We search for the biaxial strain in the (11-20) plane at which the density of Al2GaSb2As (P3m1) reaches 4.59 g/cm³ within 0.01 g/cm³, using PET-MAD-S 1.6 calculations in UPET 0.3.1. The available settings are limited to -2, -1, 0, +1 and +2 %.

The search begins at 0 %, which gives 4.52 g/cm³.

So far the result is too low. From physics, stretching a crystal usually lowers its density. This points to -2 %, and the run gives 4.65 g/cm³.

The last two runs define a straight line that meets the target at about -1.1 %. We therefore calculate at -1 %, the nearest option, which gives 4.59 g/cm³.

This lies within the tolerance of the target, and the search ends here.